Calculations with rev-vdW-DF2 (CP2K) were run on one candidate after the other to find which of 12 crystals of space group R-3m has an effective electron mass of 0.37 mₑ, with a tolerance of 0.02 mₑ. Each candidate's minimum direct gap has been obtained in earlier calculations. The values are summarised in the following table.

| candidate | minimum direct gap (eV) |
|---|---|
| SrAs2C | 0.70 |
| Cs4HgP2 | 0.91 |
| AlIn3N4 | 0.56 |
| ZrIN | 1.81 |
| YAlN2 | 2.10 |
| ScGaN2 | 2.68 |
| Rb4HgP2 | 0.78 |
| Mg3ZnSe4 | 1.01 |
| HfGe5N8 | 0.67 |
| Pb8Te4SeS3 | 0.53 |
| PbBi2Se4 | 0.31 |
| Li4NCl | 1.82 |

In earlier results for crystals of space group R-3m, a larger minimum direct gap usually came with a larger effective electron mass. Candidates were selected with this in mind. The first candidate is PbBi2Se4, with a calculated effective electron mass of 0.12 mₑ. Below target. Next is Mg3ZnSe4, chosen for its larger minimum direct gap (1.01 eV), with the result 0.24 mₑ. The linear estimate based on the last two results is a minimum direct gap of about 1.77 eV. Of the candidates not yet calculated, ZrIN (1.81 eV) lies nearest and yields 0.89 mₑ. At the end of the search, no candidate matched. The results so far, combined with the rule that guided the selection, narrow the expected minimum direct gap to values between 1.01 eV and 1.81 eV. No candidate left untried falls within these bounds. The closest result, 0.24 mₑ, was obtained for Mg3ZnSe4 over three runs in total.